Goal of this search: a lattice parameter a of 5.796 Å for GeSnS4 (I-4), with a tolerance of 0.006 Å. The setting varied is share of S replaced by Se. Calculations use PBEsol in GPAW. Each run must use one of the listed settings. These are 0, 25, 75 and 100 %.

We start at 0 %. The result is 5.692 Å. Because the first run sat at the end of the range and came out too low, only one side can be searched. 25 % is tried next. It yields 5.736 Å. A straight line through the last two runs reaches the target near 59 %. The closest available setting is 75 %. It gives 5.795 Å. Close enough. The target of 5.796 Å is reached, and the search ends after three runs.